We search for the share of Zn replaced by Ni that sets the lattice parameter b of ZnPt (P4/mmm) to 4.03 Å within 0.02 Å. Each run uses MACE-MPA-0 in MACE. Calculations are available only at 0, 33.3, 66.7 and 100 %.

The first run, at 100 %, gives 3.86 Å. A value that is too low results from the first, extreme setting. Only the settings on one side stay in play. 66.7 % follows and gives 3.91 Å. The direction is correct and the distance is not yet sufficient. A run at 33.3 % returns 3.98 Å. Fitting a straight line to the last two points gives roughly 9 %. The nearest setting we can use is 0 %. It returns 4.06 Å. The closest result, 4.06 Å, comes from 0 %. It still lies outside the tolerance. The target of 4.03 Å lies between the results of the neighbouring settings 0 % and 33.3 %. A linear interpolation between them gives about 12 %. No setting therefore satisfies the target.